## Finding a wanted band gap among crystals of space group I-42m

Which of 9 crystals of space group I-42m has a band gap of 2.3 eV, within 0.1 eV? We calculate the band gap one candidate at a time with WC in GPAW. We took structures that had already been relaxed with PBE. Below, each candidate is listed with its mean atomic mass, which we already know.

| candidate | mean atomic mass (u) |
|---|---|
| TlAg2AsO4 | 69.9 |
| SrHf2PbO6 | 74.8 |
| ZrHf3O8 | 62.9 |
| Mg4TeSe2S | 51.9 |
| SrSn2PbO6 | 62.8 |
| LaYAl2O6 | 37.8 |
| LaLuAl2O6 | 46.4 |
| In2TlSbS4 | 85.5 |
| Zn4TeSe2S | 72.4 |

Earlier results for crystals of space group I-42m show that those with a higher mean atomic mass mostly have a smaller band gap. We use this to guide the choice.

1. First up is TlAg2AsO4. Its band gap is 1.5 eV.
2. Since the result is below the target, we pick a crystal with a lower mean atomic mass, namely SrSn2PbO6 (62.8 u). It gives 1.3 eV.
3. Against expectation, SrSn2PbO6 ends up further from the target. The mean atomic mass is only part of the picture, and the search continues. We need to go up, so we try a lower mean atomic mass: Mg4TeSe2S at 51.9 u, which gives 2.3 eV.

That matches the target of 2.3 eV, so this is the crystal we were looking for, found after three runs.